Among 12 crystals that contain cobalt, one with a Debye temperature of 319.3 K is sought. The tolerance is 7.0 K. Candidates are calculated one after the other with MACE-MPA-0 in MACE.

The table below gives the known mean atomic mass of each candidate.

| candidate | structure | mean atomic mass (u) |
|---|---|---|
| Co3NiTe4 | P2/m | 93 |
| FeCo3Ni3Pt | P-4m2 | 75 |
| CoNiSn8 | C222 | 107 |
| Ti3Co3Si2Pb | P-62m | 65 |
| Fe3Co4Ni2Si3 | P-3m1 | 50 |
| Ti4Al6Co7 | Im-3m | 45 |
| FeCoNiPt | P4/mmm | 92 |
| La2Ga8Co | P4/mmm | 81 |
| Zr2CoAuSn2 | R3m | 113 |
| Co3Tc | Cu3Au type | 68 |
| CoPtSi | Pm | 94 |
| Co4Pd | C2/m | 68 |

Earlier results for crystals that contain cobalt show a trend. Those with a higher mean atomic mass mostly have a lower Debye temperature. This guides the choice. The rule applies only to crystals that contain cobalt.

1. Ti3Co3Si2Pb is calculated first. Its Debye temperature is 336.4 K.
2. Too high. The next pick is Co3Tc, whose mean atomic mass is higher, at 68 u. The result is 494.1 K.
3. For Co3Tc, the value went the wrong way. The rule of thumb failed here. The mean atomic mass alone does not decide. The search continues. Since the value is too high, we pick a candidate with a higher mean atomic mass. That is Zr2CoAuSn2, at 113 u, which yields 300.5 K.
4. Linear estimate: the target lies at a mean atomic mass of about 109 u. Among those left, CoNiSn8 is closest, with 107 u. It gives 203.3 K.
5. The value for CoNiSn8 lies further off than before. Other things besides the mean atomic mass matter. The search proceeds. Since the result lies below the target, the next candidate should have a lower mean atomic mass. This is La2Ga8Co, with 81 u, and its calculation gives 314.6 K.

It matches the target of 319.3 K. The search stops after five runs.